Among 9 crystals of space group I-42d, we seek one with a volume per atom of 33.6 Å³, allowing a deviation of 0.4 Å³. Each candidate is calculated separately with rSCAN, using VASP. Each candidate's mean atomic mass was already known, and these values are collected below.

| candidate | mean atomic mass (u) |
|---|---|
| InAgSe2 | 95.16 |
| LiAlTe2 | 72.28 |
| CaPbP2 | 77.31 |
| LiGaSe2 | 58.65 |
| MgSiP2 | 28.58 |
| SiPbP2 | 74.31 |
| LiGaTe2 | 82.97 |
| LiGaS2 | 35.20 |
| LiInTe2 | 94.24 |

Earlier results for crystals of space group I-42d show that those with a higher mean atomic mass mostly have a larger volume per atom, and this guided the choice of candidates.

The first candidate is LiAlTe2, which gives 30.2 Å³. The result is too low. A crystal with a higher mean atomic mass is chosen next, namely LiInTe2, with 94.24 u, and the calculation gives 33.4 Å³. This crystal is therefore the one the search was looking for, found after two runs.